**Search for the biaxial strain in the (100) plane that yields a target volume per atom in BaSrO4 (Cmmm)**

The biaxial strain in the (100) plane at which the volume per atom of BaSrO4 (Cmmm) reaches 15.187 Å³, within 0.020 Å³, is determined from PBEsol calculations performed with VASP. No settings other than -1, -0.5, 0, +0.5 and +1 % were available for the calculations.

An initial run at 0 % yields 14.965 Å³. The current value was too low. Given that stretching a crystal usually gives it more volume, a run at +1 % was carried out, and 15.185 Å³ was found. The target of 15.187 Å³ is thus met within the tolerance, and no further runs were required.